AlGa4In3As8 (Pm): adjusting biaxial strain in the (010) plane to reach a target mean nearest-neighbour distance

This search concerns AlGa4In3As8 (Pm): which biaxial strain in the (010) plane gives a mean nearest-neighbour distance of 2.4983 Å, within 0.0020 Å? Each run is an r2SCAN calculation in VASP. We can only run the calculations at -1, 0, +1 and +2 %.

The first run, at 0 %, gives 2.4868 Å. Because stretching a crystal usually moves its atoms apart and the current value is too low, the next setting to try is +2 %. This yields 2.5098 Å. A straight line through the last two runs reaches the target at about +1.0 %. The nearest available setting is +1 %, which gives 2.4983 Å. The result matches the target within the tolerance, so we stop here.